Using VASP 6.6.1 at the PBEsol level, we searched for the biaxial strain in the (001) plane giving Na4SeS (P4/mmm) a minimum direct gap of 2.202 eV, within 0.006 eV. Calculations can only be run at the following settings: -2, -1, 0, +1 and +2 %.

We started at 0 %, which gives 2.165 eV. That is too low, and one run does not show which way to go, so we tried +1 % next, which gives 2.140 eV. Wrong direction: the other side, at −1 %, yields 2.186 eV. From the last two runs, a linear estimate gives roughly −1.7 %. The run at −2 %, the closest available, yields 2.203 eV. That meets the tolerance, and the search finishes after four runs.